### A search among crystals of space group P-4m2 for a chosen band gap

Among 9 crystals of space group P-4m2, a crystal with a band gap of 2.21 eV, within 0.07 eV, was sought. Candidates were calculated one after another with B3LYP in PySCF. Before these calculations, the structures had been relaxed using PBEsol. Each candidate's mean atomic mass was available in advance and is shown in the table below.

```
candidate  mean atomic mass (u)
ScInN2                     46.9
B2SbP                      43.6
GaInN2                     53.1
In2AsP                     83.9
InBN2                      38.4
GeSiC2                     31.2
CdHgS2                     94.3
Al2AsP                     40.0
HgCdSe2                   117.7
```

In selecting candidates, I relied on the trend found earlier for crystals of space group P-4m2: those with a higher mean atomic mass mostly showed a smaller band gap.

The first candidate was Al2AsP, whose band gap came out as 2.76 eV.

The result was too high. A candidate with a higher mean atomic mass was therefore chosen, ScInN2 at 46.9 u, and it gave 2.73 eV.

The value exceeded the target, and In2AsP, whose mean atomic mass of 83.9 u was higher, was calculated next. It gave 1.09 eV.

From the last two results, a straight line suggested a mean atomic mass of about 58.6 u. Among those left, GaInN2 was nearest at 53.1 u, and its result was 1.70 eV.

The closest value obtained was 1.70 eV, for GaInN2. The results up to that point, read together with the rule used to choose candidates, indicated that the wanted crystal would have a mean atomic mass between 46.9 u and 53.1 u. Because no remaining candidate had a mean atomic mass within that range, the search was concluded after four runs without a match.